Calculations with PBE+D3(BJ) in VASP 6.6.1 are run on one candidate at a time to find which of 15 crystals that contain zinc has a band gap of 1.34 eV, within 0.10 eV. Each structure had first been relaxed with r2SCAN.

Listed below is the mean atomic mass of each candidate, known beforehand.

```
candidate,structure,mean atomic mass (u)
LiZnAg2,P4/mmm,72.02
Mg4ZnCdO6,Pm,30.92
LiZn3Ag4,Im-3m,79.32
ZnSiN2,Pna2_1,30.37
Zn4SiGe3N8,P1,38.72
Zn2SiO4,Pbam,31.83
ZnCdSi2Bi4,I-4,133.73
Zn2BeTeS2,Imm2,55.25
Zn3CdTe4,Pm-3m,102.37
ZnHgSe2,P3m1,105.98
ZnF2,fluorite,34.46
ZnCd3S4,Cm,66.36
MgZnSe2,P3m1,61.91
CaZn2,P6/mmm,56.95
CaZn3F8,Pm-3m,32.35
```

In crystals that contain zinc, as earlier results show, a smaller band gap mostly accompanies a higher mean atomic mass. The search uses this as a guide.

The search starts with CaZn2, which gives 0.00 eV. As the value is below the target, ZnSiN2 is chosen next for its lower mean atomic mass of 30.37 u. It yields 3.40 eV. A linear estimate from the last two results places the target near a mean atomic mass of 46.47 u. The closest remaining candidate is Zn4SiGe3N8, at 38.72 u, which gives 2.06 eV. Too high, so the search moves to a higher mean atomic mass and takes Zn2BeTeS2, with 55.25 u. The result is 1.41 eV. Target met: Zn2BeTeS2 gives 1.41 eV, after four runs in all.